Target: a band gap of 4.693 eV for AlN (wurtzite), within 0.010 eV. Setting: biaxial strain in the (0001) plane. Method: PW91 in FLEUR. For the record, LDA was used to relax the crystal structures before these values were calculated. For this, the options are -2.4, -1.6, -0.8 and 0 %, with nothing outside that list.

We start at 0 %, which gives 4.375 eV. Run one used an extreme setting, and its value was too low. That leaves settings on one side only, and -0.8 % comes next, giving 4.541 eV. Using a straight line through the two latest runs, the estimate is about -1.53 %. The nearest setting available is -1.6 %. Result: 4.695 eV. That is within tolerance of the target, so the search stops here after three runs.